Screening point defects in crystals that contain tantalum by change in volume per atom

There are 10 point defects in crystals that contain tantalum to choose from, and the one wanted has a change in volume per atom of 3.93 %, to within 0.20 %. Its change in volume per atom is found by calculations with rSCAN in VASP 6.6.1, done for one candidate after another.

The table below lists the distance to the site's neighbours of each candidate, taken from earlier calculations.

```
candidate  crystal structure                      defect  mean distance to neighbours (Å)
TiTaSi4               P2_1/m                    6.25% Bi                            2.776
Ta2W3CN4               P-6m2   O-doped, cell of 40 atoms                            2.240
TaMoC2                 P-6m2                      25% Nb                            2.272
Ta5Si3                I4/mcm                    16.7% Sb                            2.726
TaNbC2                  R-3m   W-doped, cell of 28 atoms                            2.227
Ta3SiC2             P6_3/mmc                       25% B                            2.255
TiTaNbN3               P-6m2                    16.7% Bi                            2.391
K2TaSbO6              P4/mmm                     16.7% N                            2.023
TaInS2                 P-6m2  Br-doped, cell of 36 atoms                            2.635
TaTeF2                P4/mmm  Sb-doped, cell of 32 atoms                            2.673
```

Earlier results for point defects in crystals that contain tantalum show that those with a larger distance to the site's neighbours mostly also have a larger change in volume per atom. This was used to guide the choice of candidates.

The search starts with TaMoC2 with 25% Nb, which gives 0.03 %.

The result lies below the target, so TiTaSi4 with 6.25% Bi is tried next, as its distance to the site's neighbours is larger (2.776 Å). It gives 4.86 %.

A linear estimate points to a distance to the site's neighbours of about 2.679 Å. Among the remaining crystals, Sb-doped TaTeF2 is closest (2.673 Å). For it, -0.17 % is found.

The last two results give a straight line. The target lies at a distance to the site's neighbours of about 2.757 Å. Of the candidates left, Ta5Si3 with 16.7% Sb is closest (2.726 Å). It gives 3.98 %.

This result is close enough to the target of 3.93 %, so the search ends with this crystal after four runs.